**Tuning the minimum direct gap of Ga5InN6 (Cm) by strain along [100] under uniaxial stress**

This study addressed the strain along [100] under uniaxial stress required for a minimum direct gap of 1.10 eV in Ga5InN6 (Cm), within 0.01 eV. The minimum direct gap was calculated with PBE+D3(BJ) using CP2K 2026.2. Structural relaxation had been performed beforehand with PBEsol. Only the settings 0, +1, +2 and +3 % were available for the calculations.

The starting point was +1 %, with a result of 1.23 eV. The result exceeded the target. Since one run could not indicate the direction, a further run followed at +3 %, which gave 1.10 eV. The result was accordingly accepted as matching the target of 1.10 eV, and the search was stopped.